# Dependence of the uniaxial stress of ZrMoSi4 (P2) on strain along [001] under uniaxial stress

For ZrMoSi4 (P2), the strain along [001] under uniaxial stress is sought at which the uniaxial stress equals -5.0 GPa within 0.4 GPa. All runs use LDA in CP2K. Of all possible settings, only -1.6, -0.8, +0.8 and +1.6 % are covered by calculations.

At +0.8 %, the starting point, the result is 2.1 GPa. Given that more stretching needs more tensile stress, and that the present result is too high, the search continues with -0.8 %. The value there is -2.3 GPa.

Drawing a straight line through the two latest results puts the target near -1.78 %. At -1.6 %, the nearest setting, the result is -4.7 GPa. With that, the result lies within the tolerance, and the search stops after three runs.